# Share of Se replaced by S as a control on the lattice parameter c of YCuSeO (P4/nmm)

Using r2SCAN in the unnamed plane-wave code, we searched for the share of Se replaced by S giving a lattice parameter c of 8.436 Å for YCuSeO (P4/nmm), to within 0.020 Å. Only the settings 0, 25, 50, 75 and 100 % were accessible to the calculations.

The first run, at 100 %, gave 8.350 Å. With the first run at one end of the range and its value too low, the remaining settings all lay on one side. We ran 50 % next and obtained 8.531 Å.

From a straight line through the last two points, the target lay at about 76 %. The run at 75 %, the nearest setting, gave 8.441 Å. It was within the tolerance, so the search stopped there.